Among 12 crystals of space group P-3m1, one with a minimum direct gap of 0.535 eV (tolerance 0.090 eV) is sought. Candidates are calculated one by one using PBEsol in VASP.

Table of formation energies for all candidates, taken from earlier calculations:

| candidate | formation energy (eV/atom) |
|---|---|
| Cs2ScCuCl6 | -1.84 |
| LaAlO3 | -2.79 |
| CaMg2Bi2 | -0.57 |
| BaCaLi2As2 | -1.04 |
| Na2AgI3 | -1.03 |
| CaCd2As2 | -0.58 |
| Li2ZrN2 | -1.26 |
| HfTi2Pb3O9 | -2.48 |
| LuIn2BiO6 | -2.00 |
| Ca3SeS2 | -2.15 |
| Cs2SnF6 | -2.79 |
| ZrTi2O6 | -3.10 |

For crystals of space group P-3m1, earlier results link a higher formation energy to a mostly smaller minimum direct gap. The next candidate is chosen on that basis.

Starting with LuIn2BiO6, the calculated minimum direct gap is 1.901 eV. Too high. Moving to a higher formation energy, Na2AgI3 (-1.03 eV/atom) is calculated and yields 2.355 eV. Contrary to the guiding rule, Na2AgI3 is further from the target. Other factors besides formation energy are involved, and the search goes on. Since the result is above target, CaMg2Bi2 is chosen for its higher formation energy of -0.57 eV/atom. It gives 0.509 eV. That matches the target of 0.535 eV, so this crystal is the one sought. The search is complete after three runs.